# A step-by-step screen of crystals of four elements for a wanted band gap

This search asks which of 9 crystals of four elements reaches a band gap of 2.97 eV, with a tolerance of 0.10 eV. The calculations use LDA in VASP 6.6.1 and treat the candidates one by one. It is important to know that the atomic positions and cell shapes came from an earlier relaxation with PBE. For each candidate the mean atomic mass is known in advance, as the following table shows.

```
candidate     structure  mean atomic mass (u)
Zn2SiSnN4            Pc                  41.7
ZrAl2PbSe6        I-42m                  82.6
LaYSc2O6          P-3m1                  41.4
MgZnSi2P4          P2_1                  33.7
Fe3Co4Ni2Si3      P-3m1                  50.4
YScIn2N4           Pmm2                  52.4
LaCeTa2Se2         P4mm                 133.1
Sr4ZrSn3O12        P4/m                  49.5
SiGe3N4O2            P1                  33.4
```

To choose among the candidates, we rely on earlier results for crystals of four elements. In those, a higher mean atomic mass has mostly been accompanied by a smaller band gap. Our first choice is MgZnSi2P4. Its band gap turns out to be 1.36 eV. The result is too low. Following our rule, we turn to SiGe3N4O2, which has a lower mean atomic mass of 33.4 u, and obtain 3.03 eV. So this is the crystal we were looking for, with a result close enough to 2.97 eV. The search took two runs.